The target here is a volume per atom of 11.78 Å³ for HfWN2 (P-6), accepted within 0.01 Å³. Runs at different values of the share of Hf replaced by Zr are calculated with BEEF-vdW in VASP 6.6.1 until one meets it. Only the settings 0, 33.3, 66.7 and 100 % can be computed.

At 0 %, the first calculation gives 11.71 Å³.

Because the first run was made at an extreme setting and came out too low, every remaining choice lies on one side of it. The workflow therefore moves to 33.3 %, and this run returns 11.79 Å³.

This result is within the tolerance, so the search ends here.